**Finding the biaxial strain in the (110) plane that gives ZrW2 (cubic Laves) a chosen density**

Task: find the biaxial strain in the (110) plane that gives ZrW2 (cubic Laves) a density of 14.02 g/cm³, within 0.02 g/cm³. The answer comes from PBEsol calculations done in GPAW. The available settings are -1, -0.5, 0, +0.5 and +1 %, and no others can be run.

A first run at +1 % gives 13.87 g/cm³.

The current result is too low, and stretching a crystal usually lowers its density. The search therefore continues with 0 %, which gives 14.02 g/cm³.

That meets the target within the tolerance, so the search finishes with two runs.